Finding the pressure that gives SnBi2Te4 (I-4m2) the wanted volume per atom

Which pressure gives SnBi2Te4 (I-4m2) a volume per atom of 34.1 Å³, within 0.2 Å³? Calculations with PBE in GPAW 26.7.0 will tell us. Our options for the calculation are 0, 1, 2, 3 and 4 GPa. Any answer has to be one of these.

We start at 0 GPa and get 35.9 Å³. So far the result is too high. We know that pressure lowers the volume per atom. That points us to 2 GPa, which comes out at 34.2 Å³. That is within the tolerance, so we stop.